**Search among crystals that contain magnesium for a crystal with a prescribed minimum direct gap**

The search concerned 11 crystals that contain magnesium. A minimum direct gap of 1.116 eV, with a tolerance of 0.090 eV, was to be found, and the candidates were calculated one at a time at the AM05 level with VASP. Structural relaxation had been performed with PBEsol before the calculations reported here. The following table lists the candidates together with their known mean atomic mass.

| candidate | mean atomic mass (u) |
|---|---|
| MgTiO3 (I4/mcm) | 24 |
| Mg2ZnCdO4 (P4mm) | 36 |
| MgHfTiO5 (Amm2) | 41 |
| MgZnSi2N4 (Pc) | 25 |
| Mg4TeSeS2 (P3m1) | 46 |
| Mg2ZnGeO4 (P4mm) | 31 |
| Mg2Ge2N3Cl3 (R3) | 34 |
| MgPb2Se2S (Cmc2_1) | 105 |
| MgSe (wurtzite) | 52 |
| MgN2O6 (Pa-3) | 16 |
| Mg3ZnO4 (R-3m) | 25 |

The selection is guided by earlier results for crystals that contain magnesium, in which a higher mean atomic mass mostly went with a smaller minimum direct gap.

Mg4TeSeS2 was calculated first, yielding a minimum direct gap of 1.490 eV. The value exceeds the target. Accordingly, MgSe, whose mean atomic mass is higher at 52 u, was calculated next and yielded 2.659 eV. For MgSe, the deviation from the target increased, in contradiction to the rule of thumb. Factors other than the mean atomic mass must contribute, and further candidates were considered. Since the last result was too high, a candidate with a higher mean atomic mass was taken. For MgPb2Se2S (105 u), 1.064 eV was obtained. This crystal meets the tolerance and is recorded as the result of the search, which required three runs.